Which of 15 films that contain tellurium has an ionisation energy of 4.894 eV, within 0.070 eV? Candidates are calculated one after another with r2SCAN in GPAW. The crystal structures had been relaxed with PBE before these calculations. Below, the band gap of each candidate is given as found in earlier calculations.

```
candidate,crystal structure,film,band gap (eV)
CdTe(10-10),wurtzite,16.2 Å,1.466
GeTe(11-20),R3m,16.9 Å,0.810
ZnBeTeS(11-20),R3m,7.8 Å,2.358
CdGe2Te3(11-20),–,"13 Å, Cd at the surface",0.641
Tl6TeO6(0001),R-3,3.7 Å,3.762
ZrGeTe4(110),Cmc2_1,7.7 Å,0.516
Mg3TeSeS(11-20),P3m1,4.3 Å,3.523
Ge2PbTe3(11-20),–,"13 Å, Pb at the surface",0.678
GaCuTe2(110),I-42d,4.3 Å,1.399
BaCd2TeC(11-20),P3m1,4.4 Å,0.809
MgCdTe2(11-20),P3m1,7.0 Å,2.557
Ge2SnTe3(11-20),–,"13 Å, Sn at the surface",0.321
AlCuTe2(110),I-42d,10.8 Å,1.166
ZnHgTeSe(11-20),R3m,6.6 Å,1.466
InCuTe2(110),I-42d,6.7 Å,0.709
```

For films that contain tellurium, earlier results show that the ionisation energy is mostly higher where the band gap is larger. This rule guides which candidate comes next.

1. A first calculation, for Ge2SnTe3(11-20), yields 4.210 eV.
2. The value is below the target. A candidate with a larger band gap, GaCuTe2(110) at 1.399 eV, gives 5.159 eV.
3. Joining the two latest results by a straight line points to a band gap of roughly 1.098 eV. AlCuTe2(110), with 1.166 eV, is nearest among those left and yields 5.229 eV.
4. Contrary to the rule of thumb, AlCuTe2(110) lands further from the target. Other factors besides band gap play a part. Since the result exceeds the target, Ge2PbTe3(11-20) follows, its band gap being smaller at 0.678 eV. The result is 4.261 eV.
5. A straight line through the last two results puts the target at a band gap of about 0.997 eV. Of the remaining candidates, GeTe(11-20) comes nearest (0.810 eV) and gives 4.912 eV.

Here the crystal that was looked for is found, and no further candidates are needed.